Let's find the strain along [010] under uniaxial stress at which the density of Si3GeSn2 (Imm2) hits 4.19 g/cm³, within 0.01 g/cm³. We use CP2K with PBE for each run. The settings we can run are -1.5, 0, +1.5 and +3 %, and those are the only ones available to us.

The first run is at 0 %, and it gives 4.23 g/cm³.

The result is too high. It helps to recall that stretching a crystal usually lowers its density. Following that, we try +3 %, which gives 4.17 g/cm³.

The linear estimate from the last two runs is about +2.0 %. We take +1.5 %, the nearest setting we have, which gives 4.19 g/cm³.

This is close enough to 4.19 g/cm³, and we can stop after three runs.